The question addressed here is at which share of In replaced by V the formation energy of In2O3 (R-3c) reaches −2.194 eV/atom, within 0.040 eV/atom, and it is answered by r2SCAN calculations in VASP. Calculations are available only at 0, 25, 50, 75 and 100 %, so the answer can be given only in terms of these settings.

At 100 %, the initial run produces −2.679 eV/atom.
With the first run at one end of the range producing a value that was too low, only settings lying on one side were left to examine. Of these, 75 % came next, and the result was −2.426 eV/atom.
A linear estimate from the two latest runs gives about 52 % for the target, and the nearest available setting, 50 %, produces −2.216 eV/atom.
This lies within the tolerance of the target, and the search therefore ends here.